The task is to find, among 10 crystals that contain titanium, a crystal with a maximum zone-centre phonon frequency without LO shift of 408.24 cm⁻¹. The tolerance is 10.00 cm⁻¹. The calculations use PET-OMat-S in UPET, one candidate at a time.

The following table lists the bulk modulus of the candidates. Each value is taken from earlier calculations.

| candidate | structure | bulk modulus (GPa) |
|---|---|---|
| TiNbSi4 | F222 | 157 |
| Ba2TiSnO6 | Fm-3m | 145 |
| Ti3Al3RhRu5 | P4mm | 197 |
| TiVCr4C4 | C2/m | 204 |
| TiTaAl4 | Amm2 | 119 |
| ZrTi2VSi4 | Cmmm | 128 |
| TiTaSi2 | Pmc2_1 | 174 |
| TiTaNb5N7 | I4mm | 293 |
| Ti3Sn | Cu3Au type | 95 |
| HfTi2V2N5 | R-3m | 247 |

Earlier results for crystals that contain titanium help here. In them, bulk modulus and maximum zone-centre phonon frequency without LO shift mostly increase together. The choice of candidate follows from this.

The search begins with HfTi2V2N5, which gives 586.02 cm⁻¹. This is above the target. A lower bulk modulus should help. TiTaSi2 has a bulk modulus of 174 GPa, and its result is 446.89 cm⁻¹. A linear estimate suggests a bulk modulus of about 154 GPa. No remaining candidate is closer to this than TiNbSi4, at 157 GPa. The calculation gives 415.16 cm⁻¹. This value is close enough to 408.24 cm⁻¹. The search is complete after three runs.